The search covers 11 crystals of the Cu3Au type. Sought: a bulk modulus of 194.2 GPa within 6.0 GPa, calculated with optB88-vdW in SIESTA, one candidate per run.

Earlier calculations give the following mean nearest-neighbour distance for the candidates.

| candidate | mean nearest-neighbour distance (Å) |
|---|---|
| MnNi3 | 2.504 |
| Al3Rh | 2.758 |
| TiPd3 | 2.773 |
| Ag3Bi | 3.107 |
| CoAg3 | 2.847 |
| YPb3 | 3.471 |
| MnPt3 | 2.783 |
| TiPt3 | 2.795 |
| Pt3Pb | 2.935 |
| AlCo3 | 2.528 |
| Al3Co | 2.692 |

The choice of candidate relies on earlier results for crystals of the Cu3Au type, in which a larger mean nearest-neighbour distance mostly came with a lower bulk modulus.

For Al3Rh, calculated first, the result is 129.6 GPa.

A smaller mean nearest-neighbour distance should raise the result. Candidate MnNi3 (2.504 Å) gives 195.2 GPa.

This crystal is the one sought. Search complete.